Our question concerns LiAsO3 (R-3): which biaxial strain in the (0001) plane yields a band gap of 3.440 eV within 0.040 eV? We proceed by running PBEsol calculations in SIESTA 5.4.2. Since calculations could be done at -1.6, -0.8, 0, +0.8 and +1.6 % only, the question must be answered among these values.

The search opens with a run at 0 %, which gives 3.124 eV.

We are below the target, but one result is not enough to fix the direction. A run at -0.8 % gives 3.298 eV.

A linear estimate based on the last two results gives about -1.45 %. The closest setting available is -1.6 %, and there the result is 3.466 eV.

That is close enough to 3.440 eV, and the search stops after three runs.